Calculations with PBEsol, carried out in GPAW, are used to find the biaxial strain in the (100) plane at which Al3InP4 (Amm2) has an in-plane stress of 2.9 GPa, to within 0.3 GPa. At settings other than -2, -1, +1 and +2 %, no runs could be done.

Starting at -1 %, one obtains -1.6 GPa. It is known that more stretching needs more tensile stress. With the current value too low, the search therefore moves to +2 %, where the result is 3.1 GPa. This result is close enough to the target of 2.9 GPa, so the search stops here, after two runs in total. By interpolation between the runs, the setting that gives exactly 2.9 GPa is about +1.87 %.